### Setting strain along [100] under uniaxial stress so that K2BiSbF12 (Cmmm) has the wanted minimum direct gap

Search over strain along [100] under uniaxial stress for K2BiSbF12 (Cmmm): the minimum direct gap should come to 3.237 eV within 0.008 eV. Calculations: PBE+D3(BJ), GPAW. Before the calculations, each structure was relaxed using PBEsol. The available settings are -1.5, 0, +1.5 and +3 %, and no runs can be made at other values.

Initial setting 0 % gives 3.325 eV. This is too high, but one point gives no direction. Trying −1.5 %, which gives 3.236 eV.

That lies close enough to the target of 3.237 eV, and the search stops here after two runs. An interpolation between runs gives about −1.48 % for exactly 3.237 eV.